Selection among crystals that contain aluminium by band gap

Problem: from 11 crystals that contain aluminium, find a crystal with a band gap of 2.80 eV (tolerance 0.10 eV). The band gap is computed with HSE06 in VASP for one candidate at a time. Before these calculations, the structures had been relaxed with a different method, r2SCAN. The mean atomic mass of each candidate is known beforehand. The values are:

| candidate | structure | mean atomic mass (u) |
|---|---|---|
| ScAlN2 | P4/mmm | 25.0 |
| AlCuSe2 | I-42d | 62.1 |
| AlGa2InP4 | P-42m | 50.6 |
| Al3In3As2N4 | P3m1 | 52.6 |
| ScAl2In3N6 | C2 | 44.0 |
| Al3As2N | I-4m2 | 40.8 |
| AlIn3As2P2 | P1 | 72.9 |
| Sc3Al3Ga2N8 | Pm | 29.2 |
| Sc2AlInN4 | P2/m | 36.0 |
| AlAgS2 | R-3m | 49.7 |
| AlB2N3 | Imm2 | 15.1 |

For crystals that contain aluminium, earlier results suggest that a higher mean atomic mass usually comes with a smaller band gap, so the choice follows that trend.

1. The calculation for AlGa2InP4, the first candidate, gives a band gap of 2.24 eV.
2. The result is below the target. The next candidate should have a lower mean atomic mass, and ScAl2In3N6 (mean atomic mass 44.0 u) gives 2.76 eV.

Its result lies within the tolerance, so this is the crystal that was looked for.